Among 13 crystals that contain indium, one with an effective electron mass of 0.16 mₑ, within 0.01 mₑ, is wanted. Calculations with r2SCAN+rVV10 in VASP treat one candidate at a time. The structures used here come from an earlier relaxation with r2SCAN+D3(BJ).

For each candidate, the minimum direct gap is already known from previous calculations. The table below shows these values.

| candidate | structure | minimum direct gap (eV) |
|---|---|---|
| GaInSeS | R3m | 1.3 |
| GaIn3Te4 | Pm | 0.6 |
| In8Se5S3 | Cm | 1.0 |
| In2TeSe | Cm | 0.7 |
| In2Ge4O11 | P-1 | 1.6 |
| GaIn3Se3S | P3m1 | 0.9 |
| Ga3In5Se5S3 | Pm | 1.1 |
| In6Te2Se3S | Cm | 0.8 |
| In4Se3S | Pm | 0.9 |
| Ga2In4TeSe5 | Cm | 0.7 |
| GaInSe2 | P-3m1 | 0.9 |
| InB4As2N3 | Cm | 1.1 |
| InS | P6_3/mmc | 1.3 |

The choice is guided by a trend seen in earlier results for crystals that contain indium. In these, the effective electron mass is mostly larger where the minimum direct gap is larger. The search starts with In6Te2Se3S. The result is 0.14 mₑ. The next candidate, GaIn3Se3S, has a larger minimum direct gap of 0.9 eV, since the last result was too low. It gives 0.13 mₑ. Contrary to the rule of thumb, GaIn3Se3S takes the result further from the target. Other factors besides the minimum direct gap must play a part. We go on. Since the value is too low, the next candidate should have a larger minimum direct gap. For In8Se5S3 (1.0 eV), the result is 0.14 mₑ. This is too low, so a crystal with a larger minimum direct gap comes next. It is Ga3In5Se5S3, with a minimum direct gap of 1.1 eV, and it gives 0.16 mₑ. This meets the target of 0.16 mₑ within the tolerance. The crystal sought has been found after four runs.